# Searching among crystals that contain strontium for a chosen density of states near the Fermi level

To find which of 14 crystals that contain strontium reaches a density of states near the Fermi level of 0.28 states/eV per atom within 0.02 states/eV per atom, candidates are calculated in turn with WC in SIESTA 5.4.2. The geometries of the crystals come from an earlier relaxation with PBE. The mean atomic mass is already known for each candidate and is listed in the following table.

```
candidate    structure  mean atomic mass (u)
SrTiNbSnO6       F-43m                    44
SrCaCrBiSe6      F-43m                    86
BaSrRu2O6       P4/mmm                    52
SrPd2As2        I4/mmm                    90
SrLuAl4Ge4        P2/m                    66
NaSrIn2        Heusler                    85
Sr2ZrRuO6         C2/m                    46
SrCrPbBiSe6      F-43m                   103
SrCuO2            Cmcm                    46
SrGa2H2          P-3m1                    46
SrHfFe2O6          R32                    47
SrPd2As2        P4/nmm                    90
SrRu2PbO6        I-42m                    59
Sr2TiNbO6       P4/mmm                    41
```

Among crystals that contain strontium, a higher mean atomic mass has mostly gone together with a higher density of states near the Fermi level in earlier results, and the search uses this as a guide. Starting with NaSrIn2, we obtain 0.53 states/eV per atom. Since the last result is too high, SrRu2PbO6 is chosen next for its lower mean atomic mass of 59 u. The calculation gives 0.53 states/eV per atom. The value is above the target. The next candidate therefore has a lower mean atomic mass: Sr2TiNbO6, at 41 u, gives 0.20 states/eV per atom. To raise the value toward the target, we move to a higher mean atomic mass with SrHfFe2O6, whose mean atomic mass is 47 u. Its result is 0.55 states/eV per atom. A straight line through the last two results puts the target at a mean atomic mass of about 42 u. Of the crystals left, SrTiNbSnO6 comes nearest (44 u), and it gives 0.26 states/eV per atom. Its result matches the target of 0.28 states/eV per atom within the tolerance, so the search stops after five runs with this crystal.